There are 12 candidates, all films with (100) faces that contain indium. The goal is a work function of 3.51 eV, with a tolerance of 0.02 eV. Calculations use PBE in Quantum ESPRESSO 7.5, one crystal at a time.

Earlier calculations supply the mean nearest-neighbour distance for each candidate. The table below gives them.

```
candidate,crystal structure,film,mean nearest-neighbour distance (Å)
InBi(100),–,"10 Å, Bi at the surface",3.176
Ga3In2As3N2(100),Imm2,3.9 Å,2.230
In2BiAs(100),–,"10 Å, As at the surface",2.856
InNi2Bi(100),Pmn2_1,6.1 Å,2.581
InNi2Sb(100),Pmn2_1,3.8 Å,2.440
KIn4(100),I4/mmm,7.4 Å,3.173
InAg3(100),I4/mmm,4.2 Å,2.914
LaZn2InAs(100),P4/nmm,4.7 Å,2.799
Ga2InBi3(100),I-4m2,7.0 Å,2.823
AlIn4P5(100),I-4,4.6 Å,2.462
In6Sb2AsP2N(100),–,"9 Å, N at the surface",2.541
InCu3O2(100),P2,13.7 Å,1.923
```

For films with (100) faces that contain indium, mean nearest-neighbour distance and work function tend to move in opposite directions. Earlier results show a larger mean nearest-neighbour distance mostly paired with a smaller work function. This steers the choice. Candidate one is LaZn2InAs(100). Result: 4.12 eV. The value lies above the target. A candidate with a larger mean nearest-neighbour distance is needed. KIn4(100), at 3.173 Å, gives 3.52 eV. This is the crystal sought. The search ends.